The question for Sc2MnSe4 (spinel) is this: at which strain along [001] under uniaxial stress does its mean nearest-neighbour distance come to 2.5758 Å, within 0.0010 Å? Calculations with SevenNet-l3i5 in SevenNet will tell us. We should keep in mind that runs are possible only at -4.5, -3, -1.5 and 0 %.

At −3 %, the first calculation gives a value of 2.5739 Å.

So far the result is too low. Physics tells us that stretching a crystal usually moves its atoms apart, and following that hint we move to 0 %, where the value comes out at 2.5845 Å.

Since the target falls between the values found at −3 % and 0 %, the next run is at −1.5 %, in between, and it yields 2.5787 Å.

The search ends without a setting that hits the target. The results for the neighbouring settings −3 % and −1.5 % bracket 2.5758 Å, but neither lies within the tolerance. Interpolating linearly between them, the target would be reached at about −2.4 %, while the closest actual result is that of −3 %, 2.5739 Å.